Question: at which pressure does the volume per atom of YAlInN3 (Imm2) reach 11.726 Å³, within 0.040 Å³? We answer this with r2SCAN calculations in GPAW. Runs can be done at 0, 4, 8 and 16 GPa and nowhere else. Any answer has to come from one of these settings.

Run 1 is at 0 GPa and gives 11.952 Å³. So far the result is too high. From physics, pressure lowers the volume per atom. The next setting is chosen on the side this points to. 4 GPa gives 11.713 Å³. This value is close enough to the target of 11.726 Å³. The search took two runs. For exactly 11.726 Å³, interpolation gives a setting of about 3.78 GPa.